**Matching a wanted volume per atom among crystals that contain lithium**

Using r2SCAN in VASP 6.6.1, I searched 13 crystals that contain lithium for a volume per atom of 12.38 Å³, within 0.80 Å³, one calculation at a time.

The table gives the mean atomic mass of each candidate, which I knew beforehand:

```
candidate,structure,mean atomic mass (u)
Li2O,Pn-3m,9.96
NaLiSe2,P6_3/mmc,46.97
LiSc2Pt,Heusler,72.98
Li2ScAsS4,C2/m,32.75
LiLaBi2,P4/nmm,140.95
Li3GaPbTe4,P-43m,89.79
LiScPb2O6,P-31m,56.23
Li2ScSbS4,C2/m,38.60
LiAlC2O6,R-3,15.39
CsLiWO4,I-4,55.38
SrLi2Ga,R-3m,42.81
LiO,Pnma,11.47
Li6I3N,P-3m1,43.63
```

Earlier results offer a useful hint for crystals that contain lithium. Those with a higher mean atomic mass mostly also have a larger volume per atom, so I chose with that in mind.

1. First up is Li2ScSbS4, with a volume per atom of 19.12 Å³.
2. The result is above the target, so I picked Li2O, whose mean atomic mass is lower at 9.96 u. It gives 11.88 Å³.

So this is the crystal the search was meant to find.